# Setting the volume per atom of SiGe5N8 (Pm) by strain along [010] under uniaxial stress

This search finds the strain along [010] under uniaxial stress that gives SiGe5N8 (Pm) a volume per atom of 11.895 Å³, within 0.005 Å³. Each run is a PET-MAD-S 1.6 calculation in UPET 0.3.1. The accessible settings are limited to -1.5, -1, -0.5 and 0 %.

Starting at -0.5 %, the value is 11.928 Å³.

The value so far is too high. Since stretching a crystal usually gives it more volume, the next run uses -1.5 %, which gives 11.858 Å³.

A straight line through the last two runs reaches the target at about -0.97 %. The nearest available setting, -1 %, gives 11.894 Å³.

That result meets the target of 11.895 Å³ within the tolerance. The search stops after three runs.